For LiZnAs (half-Heusler), we search for the share of Zn replaced by Mg that brings the band gap to 0.739 eV, within 0.030 eV. Each run uses PBEsol in VASP. The available runs use 0, 25, 50, 75 and 100 %, and nothing lies in between.

The search begins at 0 %, which gives 0.675 eV. The search starts at the end of the available range, but the value there is too low. As a result, every remaining candidate lies on one side, and 25 % comes next. It yields 0.839 eV. Neither 0 % nor 25 % reaches the target within the tolerance, although their results lie on either side of 0.739 eV, and no setting exists between them. The search therefore reports 0 %, the closer of the two, with 0.675 eV. Connecting the two results by a straight line gives about 10 % for the target.